The aim here is to find the strain along [100] under uniaxial stress at which MgSiO3 (Cmcm) has a minimum direct gap of 4.67 eV, within 0.02 eV, using PBEsol calculations in Quantum ESPRESSO. No intermediate settings are available, as runs are limited to -1.2, 0, +1.2 and +2.4 %.

Starting at 0 % gives a value of 4.99 eV. This is too high, and one run does not show which way to go, so a second run is made at +1.2 %. It gives 4.83 eV. A straight line through the last two runs reaches the target at about +2.4 %. The nearest available setting is +2.4 %, which gives 4.66 eV. As this falls within the tolerance, the search is complete after three runs.